# Finding a wanted bulk modulus among crystals that contain tin

Among 14 crystals that contain tin, we look for a bulk modulus of 139.21 GPa, give or take 5.00 GPa. The candidates are calculated one after another using MACE-MPA-0 in MACE 0.3.16. Earlier work has given us the volume per atom for all candidates, shown in the following table.

```
candidate   structure  volume per atom (Å³)
Ni5Sn             R32                  12.3
SiSn         wurtzite                  27.4
CoCuSn8          C222                  23.5
In2CuSn3     P6_3/mmc                  26.3
Si5GeSn2C2         Cm                  18.8
La2TiSnO6         R-3                  14.8
SrHf2SnO6        Pmm2                  14.5
MgZn3Sn2O8       R-3m                  11.9
ZrSnH4           R-3m                   9.7
Si7SnC8          P3m1                  11.2
MgCdSn2O6          R3                  12.5
CuAg2Sn3     P6_3/mmc                  22.5
HfSn3Se8         R-3m                  28.1
LiCuSn       P6_3/mmc                  17.2
```

In earlier results for crystals that contain tin, volume per atom and bulk modulus mostly move in opposite directions: a larger volume per atom tends to mean a lower bulk modulus. The first candidate is CuAg2Sn3, with a bulk modulus of 53.42 GPa. Since the result is below the target, we pick a crystal with a smaller volume per atom, namely Ni5Sn (12.3 Å³). It gives 171.57 GPa. A straight line through the last two results puts the target at a volume per atom of about 15.1 Å³. Of the crystals left, La2TiSnO6 comes nearest, at 14.8 Å³, and gives 97.66 GPa. The last two results, joined by a straight line, call for a volume per atom of about 13.4 Å³. We take MgCdSn2O6, the nearest remaining match at 12.5 Å³, and get 134.21 GPa. This crystal is the one we were looking for, and the search stops here.